# GaAlAs2 (R3m): density against strain along [1-100] under uniaxial stress

Which strain along [1-100] under uniaxial stress brings the density of GaAlAs2 (R3m) to 4.336 g/cm³, within 0.007 g/cm³? PET-OMat-S calculations in UPET 0.3.1 give the answer. Settings are limited to -3, -1.5, 0, +1.5 and +3 %.

At +1.5 %, the first run gives 4.287 g/cm³. The value so far is too low. Since stretching a crystal usually lowers its density, the next run uses −1.5 %, which gives 4.357 g/cm³.

From the last two runs, a straight line points to about −0.6 %. Running at the nearest setting, 0 %, gives 4.322 g/cm³. The search ends without a match. Of −1.5 % and 0 %, whose results enclose the target 4.336 g/cm³, 0 % is closer with 4.322 g/cm³, but still outside tolerance. A linear estimate places the target at about −0.6 %.